At which pressure does the volume per atom of TiB2 (P6/mmm) reach 8.565 Å³, within 0.007 Å³? Calculations with PBE in VASP are used to answer this. Calculations are available at 0, 1.5, 3 and 4.5 GPa and at no other settings.

Starting at 1.5 GPa gives a value of 8.518 Å³.

The value so far is too low. Since pressure lowers the volume per atom, the next setting is 0 GPa, which gives 8.568 Å³. Since this falls within the tolerance, the search is complete.